## Screening of crystals that contain bromine for a prescribed effective electron mass

This search determines which of 11 crystals that contain bromine reaches an effective electron mass of 0.167 mₑ within 0.010 mₑ. The effective electron mass is obtained with PBE in CP2K, for one candidate per run. Values of minimum direct gap for all candidates are available from earlier calculations and are given in the table.

```
candidate     structure  minimum direct gap (eV)
KInBr2            P-3m1                      2.7
Cs2Pb2I3Br3        Pmmm                      1.4
Cs2InBiBrCl5       I4mm                      1.4
Cs2Ge2Br3Cl3      P-4m2                      0.9
Cs2Pb2Br3Cl3      P-4m2                      1.9
Ba3SrBr4O2           Cm                      3.4
Ba2Br2O            Cmmm                      3.3
Cs2SnBr6          Fm-3m                      1.2
Li5BrCl4           R-3m                      5.0
K2SeBr6           Fm-3m                      1.8
Cs2TlBiBr6        Fm-3m                      1.7
```

For crystals that contain bromine, earlier results indicate that minimum direct gap and effective electron mass mostly rise together: a larger minimum direct gap goes with a larger effective electron mass. This relation is used to select candidates.

Candidate 1: Ba3SrBr4O2. Calculated effective electron mass: 0.363 mₑ. The value is too high. Cs2TlBiBr6, with its smaller minimum direct gap of 1.7 eV, is calculated next and yields 0.243 mₑ. Above target. Selecting a smaller minimum direct gap: Cs2Ge2Br3Cl3, minimum direct gap 0.9 eV, result 0.167 mₑ. This crystal is the one sought, and the search ends.